Finding the strain along [100] under uniaxial stress that gives WMo3 (P2/m) a chosen mean nearest-neighbour distance

Using EAM in LAMMPS, we look for the strain along [100] under uniaxial stress that gives WMo3 (P2/m) a mean nearest-neighbour distance of 2.723 Å, within 0.001 Å. For this question the available settings are 0, +1.5, +3 and +4.5 %, and the answer must be drawn from among them.

The first run, at 0 %, gives 2.729 Å.

The first run used a setting at one end of the available range, and its value came out too high. Only the settings on one side of it therefore remain, and the next is +1.5 %, which gives 2.723 Å. With this result inside the tolerance, the search is complete. It took two runs.